This search covers 13 crystals that contain oxygen. It looks for a median optical transition energy of 7.74 eV, within 0.10 eV. Each run is an r2SCAN+rVV10 calculation in VASP 6.6.1 for a single candidate.

The following table gives the band gap of the candidates. These values come from earlier calculations.

\begin{tabular}{lr}
\hline
candidate & band gap (eV) \\
\hline
SiPb5O8 (P-1) & 2.6 \\
Sn2O3 (R-3) & 2.6 \\
Sc2Ge2O5 (P-3m1) & 1.1 \\
Mg2ZnGe3O6 (Pm) & 1.4 \\
Mn3WO6 (R-3) & 1.0 \\
Ge3SnO6 (R3) & 3.2 \\
In2Ge2O5 (P-3m1) & 0.5 \\
PdGeO3 (C2/m) & 0.8 \\
GeSnO3 (R-3) & 3.0 \\
Mn3TeO6 (R-3) & 0.6 \\
Mn3MoO6 (R-3) & 0.3 \\
Mg2ZnSn3O6 (Pm) & 1.3 \\
BiFeO3 (P4mm) & 1.6 \\
\hline
\end{tabular}

Earlier results for crystals that contain oxygen show a trend. Those with a larger band gap mostly have a higher median optical transition energy. This guides the choice of candidates.

1. Run 1: Mn3WO6. Result: 4.74 eV.
2. The result falls short. The search moves to a larger band gap. The candidate is SiPb5O8, at 2.6 eV. The result is 5.57 eV.
3. The value lies below the target. So the next candidate should have a larger band gap. Ge3SnO6 is chosen, at 3.2 eV. Its result is 7.71 eV.

The tolerance is met. This crystal is the result of the search.